Calculations with RPBE in Quantum ESPRESSO are used to find, among 12 crystals that contain silicon, a crystal with a band gap of 5.1 eV, within 0.2 eV. The candidates are treated one at a time. Prior to these calculations, the crystal structures were relaxed with PBEsol.

Values of the mean atomic mass, available beforehand for every candidate, are collected in the table below.

\begin{tabular}{lrr}
\hline
candidate & structure & mean atomic mass (u) \\
\hline
Hf2SiGeO8 & I-4 & 49 \\
Si8Ge7C & F-43m & 47 \\
Si2PbN4 & P2\_1/m & 46 \\
HfSi3Ge2N8 & Pm & 37 \\
Cr4GaSiC2 & P-6m2 & 41 \\
Si3Ge3N8 & P-6 & 30 \\
Mg2SiO4 & spinel & 20 \\
Ti5Pt5Si2Ge3 & R3m & 99 \\
Si2CN4 & P2\_1/m & 18 \\
PtRuRe2Si2 & Pmn2\_1 & 121 \\
ZrTaWSi6 & P2 & 69 \\
ZrTiSi2Ge2 & C2 & 57 \\
\hline
\end{tabular}

Among crystals that contain silicon, a higher mean atomic mass has generally been found to accompany a smaller band gap in earlier results. The selection of candidates is guided accordingly.

The calculation for Cr4GaSiC2, taken first, gives 0.0 eV. This value is too low, so a crystal with a lower mean atomic mass is considered next: Mg2SiO4, whose mean atomic mass is 20 u. It gives 5.2 eV. Mg2SiO4 meets the target with 5.2 eV, after two runs.